### Exercise: setting the transverse strain of Lu3ScSb4 (Pm-3m) by changing the strain along [111] under uniaxial stress

The goal is to find the strain along [111] under uniaxial stress that brings the transverse strain of Lu3ScSb4 (Pm-3m) to −1.4 %, with a tolerance of 0.1 %. Each run is an rMS-RPBEl calculation in VASP. You can only run the calculation at the following settings: -3, -1.5, +1.5 and +3 %.

We start at +1.5 % and get −0.7 %. The current value is too high. We know that a crystal that is stretched in one direction usually shrinks across it. That points to +3 % as the next setting, and it gives −1.5 %. This lies within the tolerance of the target, so no further runs are needed. By interpolation, the setting for exactly −1.4 % is about +2.81 %.